**Finding the thickness of a film with (110) faces that gives CoMoSi (half-Heusler) a set surface energy**

The surface energy of CoMoSi (half-Heusler) depends on the thickness of a film with (110) faces. We look for the setting that gives 2.026 J/m², within 0.010 J/m². Each run uses PBE in CP2K. We restrict the search to the settings we can compute, which are 3.9, 5.9, 7.8 and 9.8 Å.

We begin with 9.8 Å. This gives 1.866 J/m². With the first run placed at the extreme end of the range and its result too low, the search could only move in one direction. 5.9 Å was therefore tried next, giving 2.020 J/m². That is close enough to 2.026 J/m², and we stop here after two runs.